Progress on finding the thickness of a film with (110) faces that gives PbTe (rock salt) the wanted band gap

For PbTe (rock salt) we set out to find the thickness of a film with (110) faces at which its band gap reaches 1.143 eV, within 0.020 eV, by calculation with HSE06 in the unnamed code. The structures used here were relaxed beforehand with LDA. The calculations could only be carried out at 4.5, 9, 13.5 and 18.1 Å, so the answer has to be read from these settings.

A first run at 18.1 Å yielded 1.080 eV. After the first run, made at an extreme of the range, came out too low, the direction of the search was fixed, and the following run at 9 Å produced 1.299 eV. The results at 9 Å and 18.1 Å lie on either side of the target, so we continued at 13.5 Å, between them, obtaining 1.141 eV. That is close enough to the target of 1.143 eV, and no further runs were needed.